# Adjusting biaxial strain in the (111) plane to reach a set density for BaTiO3 (cubic perovskite)

Calculations with rigid-ion Morse in LAMMPS 22 Jul 2025 serve to determine the biaxial strain in the (111) plane at which BaTiO3 (cubic perovskite) reaches a density of 5.83 g/cm³, within 0.02 g/cm³. Calculations can be carried out only at the following settings: -1.2, 0, +1.2 and +2.4 %.

Starting at 0 %, the result is 6.04 g/cm³. So far the result is too high, and stretching a crystal usually lowers its density. This points to +2.4 % as the next setting, which yields 5.82 g/cm³.

That result lies within the tolerance, so the search stops here after two runs. An interpolation between the runs places exactly 5.83 g/cm³ at about +2.29 %.